Search over biaxial strain in the (100) plane for a chosen mean nearest-neighbour distance of Ga3In2As2P3 (Cm)

Goal: find the biaxial strain in the (100) plane that brings the mean nearest-neighbour distance of Ga3In2As2P3 (Cm) to 2.438 Å, give or take 0.002 Å. Method: PBE, code: CP2K 2026.2. Runs are possible only at -2.25, -1.5, -0.75 and 0 %.

At 0 % the result is 2.449 Å.

The value so far is too high. Since stretching a crystal usually moves its atoms apart, the next setting to try is -0.75 %, which gives 2.442 Å.

The linear estimate from the two latest results is about -1.18 %. At -1.5 %, the nearest available setting, the result is 2.432 Å.

We stop here with no setting that works. The results for -1.5 % and -0.75 % lie on either side of 2.438 Å, and these two settings are next to each other, so there is nothing in between to try. Neither is within the tolerance. The closest is -0.75 %, giving 2.442 Å, and a straight line between the two results crosses the target at about -1.05 %.

For reference, here are all the runs from this entry, in the order they were done.

```
strain (%)	mean nearest-neighbour distance (Å)
0	2.449
-0.75	2.442
-1.5	2.432
```